For SnSiO4 (I4_1md), the biaxial strain in the (001) plane was sought at which the calculated band gap equals 3.450 eV within 0.020 eV. All runs used r2SCAN+rVV10 in VASP. Prior to computing the properties, each structure was relaxed with r2SCAN. Only the settings -2.4, -1.2, 0, +1.2 and +2.4 % were accessible in the calculations.

The search begins at 0 %, where the result is 3.237 eV.

A second run at −2.4 % is needed, since the first value lies below the target and says nothing about the direction. It returns 3.451 eV.

That is close enough to 3.450 eV, and the search concludes after two runs.